### Search for the share of Cs replaced by K that gives CsRbBr2 (P4/mmm) a target band gap

The question is at which share of Cs replaced by K the band gap of CsRbBr2 (P4/mmm) reaches 3.916 eV, within 0.010 eV. Calculations with PBE in the unnamed plane-wave code answer it. Calculations can be performed at 0, 33.3, 66.7 and 100 % and at no other setting.

A first run at 0 % gives 4.082 eV.
Step one took the extreme setting. The value came out too high. This leaves settings on a single side. 33.3 % is chosen next. The result is 3.978 eV.
By a straight line through the last two points, the target lies near 53 %. 66.7 % is the nearest setting available. It yields 3.917 eV.
The tolerance is met. The search concludes with three runs in total.